This page records a search among 15 crystals that contain sodium for a bulk modulus of 179.91 GPa, within 6.00 GPa. Each candidate is calculated in turn with SevenNet-0 in SevenNet 0.13.0.

Values of formation energy, known for each candidate from previous calculations, are summarised in the following table.

| candidate | structure | formation energy (eV/atom) |
|---|---|---|
| NaInSe | P4/mmm | -0.4696 |
| K2Na5AgSe4 | Cm | -0.9609 |
| NaYBi | I4/mmm | -0.4903 |
| NaPbO2 | P4/mmm | -1.1797 |
| Na2YSe2F | Cmmm | -1.8969 |
| NaCaO2 | P4/mmm | -1.8709 |
| Na2NbSbO6 | Fm-3m | -2.0007 |
| NaLaTi2O6 | Fm-3m | -3.0446 |
| NaLiMgGeO4 | C2/m | -2.0504 |
| K5NaTe3 | P-62m | -0.9365 |
| NaFeSn | P6_3/mmc | 0.3421 |
| Na2Hf3Cl8 | R-3m | -1.5056 |
| NaGdSeS | R3m | -1.7833 |
| NaAgO | P4/mmm | -0.7624 |
| RbNa3F4 | Pm-3m | -2.5567 |

Previous calculations on crystals that contain sodium mostly show a lower bulk modulus for those with a higher formation energy. The search was guided accordingly.

A first calculation for NaFeSn yields 43.48 GPa. Too low a value is found, so the search moves to a lower formation energy. For Na2NbSbO6, with -2.0007 eV/atom, 167.75 GPa is obtained. Following a straight line through the last two results, a formation energy of about -2.2299 eV/atom should fit. NaLiMgGeO4, with -2.0504 eV/atom, is the nearest remaining and gives 98.31 GPa. Against the rule of thumb, NaLiMgGeO4 led further from the target, which shows that more than the formation energy matters. The search is continued nonetheless. Since the value is too low, a lower formation energy is looked for. NaLaTi2O6 (-3.0446 eV/atom) is chosen and gives 176.37 GPa. With this, the sought crystal is found, and no further candidates were calculated.